The question is which of 8 crystals that contain manganese reaches a density of states near the Fermi level of 0.8 states/eV per atom, within 0.1 states/eV per atom. I compute the candidates one by one with LDA (VWN) in FLEUR MaX-R8.1. The calculations start from structures previously relaxed with r2SCAN. Below, the candidates are listed with their known mean atomic mass.

| candidate | structure | mean atomic mass (u) |
|---|---|---|
| MnCoPt6 | P4/mmm | 161 |
| Mn2N | P-31m | 41 |
| Mn5FeSn2 | Amm2 | 71 |
| Mn5FeGe2 | Amm2 | 59 |
| MnCoPd6 | P4/mmm | 94 |
| MnCo | WC type | 57 |
| MnCo2Ge | Heusler | 61 |
| CaMnO2 | P4/mmm | 32 |

Earlier results for crystals that contain manganese show that those with a higher mean atomic mass mostly have a higher density of states near the Fermi level. I used this to choose among the candidates.

For MnCoPd6, the first candidate, I get 1.3 states/eV per atom. Too high, so next comes Mn2N with a lower mean atomic mass of 41 u, giving 0.9 states/eV per atom. With this result, the search is complete. This is the crystal I was after.